Density of Na2WO4 (spinel) versus strain along [111] under uniaxial stress: search for a target value

Target: a density of 5.253 g/cm³ for Na2WO4 (spinel), within 0.005 g/cm³. The strain along [111] under uniaxial stress is varied, and each run is calculated with PBEsol in the unnamed plane-wave code. Runs can be made at -4.5, -3, -1.5 and 0 % and at no other settings.

We start at 0 % and obtain 5.163 g/cm³. As the value is too low and stretching a crystal usually lowers its density, the next run uses −1.5 %. The result is 5.195 g/cm³.

By linear estimate from the last two runs, the target lies at about −4.2 %. The run at −4.5 %, the nearest setting available, gives 5.256 g/cm³. The result is within tolerance, which ends the search after three runs.